## Which of the crystals of space group P-4m2 has the wanted minimum direct gap?

I have 10 crystals of space group P-4m2 to choose from and want one with a minimum direct gap of 1.724 eV, within 0.200 eV. The minimum direct gap is calculated with G0W0@PBE in VASP, candidate by candidate. The crystal structures used here had already been relaxed with PBEsol.

I do not need to calculate the mean atomic mass. It is known for all candidates and listed here.

```
candidate   mean atomic mass (u)
KLiH2O2                       13
KLiH2Se2                      34
MgZnO2                        30
Ba2Na2H3F3                    38
HgPbS2                       118
CdHgS2                        94
B2PN                          17
ZnHgS2                        83
RbTiCuN2                      45
Ga3InN4                       48
```

Among crystals of space group P-4m2, a higher mean atomic mass mostly goes with a smaller minimum direct gap, as earlier results show. This tells me which candidate to try.

1. For KLiH2Se2, the first crystal I calculate, the result is 4.324 eV.
2. That is too high, so I turn to a crystal with a higher mean atomic mass: CdHgS2, whose mean atomic mass is 94 u. It gives 0.725 eV.
3. A linear estimate based on the last two results points to a mean atomic mass of about 77 u. With 83 u, ZnHgS2 is the closest candidate left. It gives 1.139 eV.
4. Too low, so the next candidate should have a lower mean atomic mass. I pick Ga3InN4, with 48 u, which gives 1.606 eV.

With this crystal I have found the one with 1.724 eV, after four runs in all.